## A crystal with a chosen band gap among crystals that contain silicon

Finding which of the 11 crystals that contain silicon has a band gap of 4.599 eV, within 0.080 eV, meant calculating the candidates one after the other, which I did with HSE06@PBE in GPAW. Before these calculations, the structures were relaxed with PBEsol.

For every candidate the mean atomic mass was already available, as the table below shows.

| candidate | structure | mean atomic mass (u) |
|---|---|---|
| HfSiGe2O8 | Cmmm | 39.99 |
| HfSi4GeN8 | I-4 | 33.97 |
| SiGeSn2O8 | P3 | 38.84 |
| HfSi2Ge3N8 | Pm | 40.33 |
| CdSi2PbO7 | C2 | 44.34 |
| SiO2 | Pccn | 20.03 |
| K8Si3SnO12 | Pm | 29.49 |
| Cd2SiGeO6 | R3 | 42.15 |
| Si7GeC8 | P3m1 | 22.83 |
| SiSn | P6_3/mmc | 73.40 |
| ZnCdSi2O6 | C2/c | 33.00 |

The choice was guided by earlier results for crystals that contain silicon, where those with a higher mean atomic mass mostly have a smaller band gap. I started with SiGeSn2O8, whose band gap came out at 4.504 eV. That is too low, so next I took a crystal with a lower mean atomic mass: HfSi4GeN8, whose mean atomic mass is 33.97 u. It gave 3.892 eV. The rule of thumb failed for HfSi4GeN8, whose result lay further from the target, so the mean atomic mass alone does not settle it. The search continued from that point. To bring the value up, the next candidate needed a lower mean atomic mass, so I took K8Si3SnO12 (29.49 u), which gave 4.755 eV. On a straight line through the previous two points the target falls at a mean atomic mass of about 30.30 u. Taking the nearest candidate left, ZnCdSi2O6 (33.00 u), gave 4.629 eV. That matches 4.599 eV, so this crystal is the one the search was after.